**LiAlO2 (P3m1): share of Al replaced by Ga required for a given band gap**

The share of Al replaced by Ga is sought at which LiAlO2 (P3m1) has a band gap of 0.63 eV (tolerance 0.06 eV). Runs are done with PBEsol in GPAW 26.7.0. Calculations are restricted to the settings 0, 33.3, 66.7 and 100 %.

At 0 %, the first calculation yields 1.91 eV. With 66.7 %, the next run gives 0.83 eV. This follows from the first run, which used the outermost setting and returned a value that was too high, so only one side of the range was left to search.

Correct direction, insufficient step. Continuing to 100 % gives 0.52 eV. No available setting meets the target. Settings 66.7 % and 100 % are adjacent and bracket 0.63 eV, yet both miss it by more than the tolerance. Closest result: 100 %, with 0.52 eV. A straight line between the two results crosses the target near 88 %.